The question is which of 9 films with (010) faces has an ionisation energy of 6.100 eV, within 0.100 eV. The ionisation energy is calculated with PBE in CP2K, one candidate at a time.

Values of the band gap, known from earlier calculations, are given for each candidate in the table below.

```
candidate        crystal structure                     film  band gap (eV)
Li2TaNbO6(010)                Amm2                    6.6 Å            3.9
Nb2Se3(010)                 P2_1/m                    5.2 Å            0.3
Sc2GeTe3Se(010)               Imm2                    8.8 Å            0.5
Al2In3As4P(010)                 Cm                    8.4 Å            1.3
BaSeS(010)                      Cc                    7.4 Å            1.0
BaSn2PbS4(010)                   –  12 Å, Pb at the surface            1.7
LaTaO4(010)                 Cmc2_1                   15.0 Å            3.4
YTaO4(010)                  P2_1/c                    9.9 Å            3.8
Si2GeN4(010)                P2_1/m                    5.9 Å            1.5
```

Earlier results show a trend among films with (010) faces: the band gap and the ionisation energy mostly rise together, so a larger band gap points to a higher ionisation energy. The candidates are chosen accordingly.

The first candidate is BaSeS(010), with an ionisation energy of 3.753 eV. With the result below the target, the search moves to a larger band gap and takes YTaO4(010) (3.8 eV), which gives 7.323 eV. A value that is too high calls for a smaller band gap, so LaTaO4(010), whose band gap is 3.4 eV, is calculated next, giving 6.118 eV. With this result the crystal sought is found, and no further candidates are examined.